Sought: the biaxial strain in the (001) plane at which the volume per atom of Sn4Te2SeS (P2/m) reaches 29.3 Å³, within 0.1 Å³. This is answered by calculations with rev-vdW-DF2 in CP2K 2026.2. Runs can be performed at the following settings only: -3, -1.5, 0, +1.5 and +3 %.

First, 0 % is tried, giving 30.2 Å³. So far the result is too high. It is known that stretching a crystal usually gives it more volume. The next setting was therefore -3 %, which gave 29.3 Å³. With this, the target of 29.3 Å³ is matched within the tolerance. The search ends here.